The question was at which biaxial strain in the (001) plane the band gap of SrTi2PbO6 (I-42m) came to 1.68 eV, within 0.02 eV. This was answered by PBEsol calculations in VASP. Only the settings 0, +1.5, +3 and +4.5 % were available for runs.

A first calculation at +1.5 % gave 1.83 eV. Since the value was too high and one run gave no direction, the next run was placed at 0 %. Result: 1.86 eV. The change went away from the target. Reversed to +3 %, which gave 1.73 eV. From a straight line through the last two points, the target lay at about +4.2 %. At +4.5 %, the nearest available setting, the result was 1.65 eV. Neither +3 % nor +4.5 % gave a result within the tolerance, although the target of 1.68 eV fell between them and no setting lay between the two. The nearest result was 1.65 eV, from +4.5 %. Interpolating linearly between them gave an estimate of about +3.9 %.